For SnSe2 (CdI2 type), at which strain along [11-20] under uniaxial stress does the band gap come to 0.71 eV within 0.01 eV? This is settled by G0W0@PBE calculations in ABINIT 10.8.3. The crystal structures had been relaxed beforehand with PBE+D3(BJ). For reference, the available settings are 0, +0.5, +1 and +1.5 %, and no others.

The first run, at 0 %, gives 0.80 eV. As the opening run used the end-most setting and the result was too high, the search can only go one way from here. +1 % gave 0.71 eV. That is within the tolerance of the target, so the search stops here after two runs.